The target is a width of the top valence band of 1.69 eV for CdSe (wurtzite), within 0.01 eV. We calculate with PBEsol in the unnamed code to locate the isotropic strain that gives it. Runs are available at 0, +0.6, +1.2, +1.8, +2.4 and +3 % and at no other setting.

The first run, at +2.4 %, gives 1.54 eV.

Too low so far. Lacking a direction from a single run, we calculate at +1.8 % and obtain 1.59 eV.

A straight line through the two latest points meets the target near +0.60 %. At +0.6 %, the closest available setting, we obtain 1.69 eV.

With this the search reaches 1.69 eV within the tolerance and stops.